Using PET-OMAD-S+D3(BJ) in UPET 0.3.1, we search 9 bismuth-doped crystals for one with a substitution energy of 1.793 eV, allowing a deviation of 0.200 eV. Candidates are calculated one at a time.

From earlier calculations, the candidates have the following values of distance to the site's neighbours.

| candidate | crystal structure | defect | mean distance to neighbours (Å) |
|---|---|---|---|
| SiC | R3m | Bi-doped, cell of 40 atoms | 2.120 |
| Mg3Zn2O5 | I4/mmm | Bi-doped, cell of 50 atoms | 2.293 |
| Sb2Te2Se | C2/m | Bi-doped, cell of 30 atoms | 3.077 |
| MoTeSe | P-3m1 | Bi-doped, cell of 24 atoms | 2.807 |
| Ba2TiSnO6 | Amm2 | Bi-doped, cell of 40 atoms | 2.171 |
| WTeSe | P-6m2 | Bi-doped, cell of 24 atoms | 2.802 |
| SnO2 | Cmmm | Bi-doped, +1% biaxial strain in the (110) plane, cell of 24 atoms | 2.183 |
| Si7Ge2C3 | Cm | Bi-doped, cell of 36 atoms | 2.578 |
| MgGeP2 | I-42d | Bi-doped, cell of 32 atoms | 2.602 |

The choice of candidate is guided by earlier results for bismuth-doped crystals, in which a larger distance to the site's neighbours mostly came with a lower substitution energy.

The first candidate is Bi-doped Sb2Te2Se, with a substitution energy of 0.781 eV. That is too low. Moving to a smaller distance to the site's neighbours, we take Bi-doped MoTeSe, whose distance to the site's neighbours is 2.807 Å. Its result is 1.578 eV. The linear estimate from the last two results is a distance to the site's neighbours of about 2.734 Å. The closest remaining candidate is Bi-doped WTeSe, with 2.802 Å, and it yields 1.762 eV. This crystal is the one we were looking for, so the search ends after three runs.